### Finding the biaxial strain in the (001) plane that gives GaSb (zinc blende) a wanted mean nearest-neighbour distance

At which biaxial strain in the (001) plane does the mean nearest-neighbour distance of GaSb (zinc blende) reach 2.7098 Å, within 0.0020 Å? To answer this, calculations with PBE in CP2K are run at several settings. For this question we are restricted to runs at -2, -1, 0 and +1 %.

A first calculation at 0 % returns 2.6996 Å. The result up to this point is too low. It is known that stretching a crystal usually moves its atoms apart, so the setting has to be shifted accordingly, and with +1 % the calculation gives 2.7099 Å.

That is within the tolerance around the target of 2.7098 Å, which brings the search to an end. If we interpolate between the calculated points, the value of exactly 2.7098 Å corresponds to roughly +0.99 %.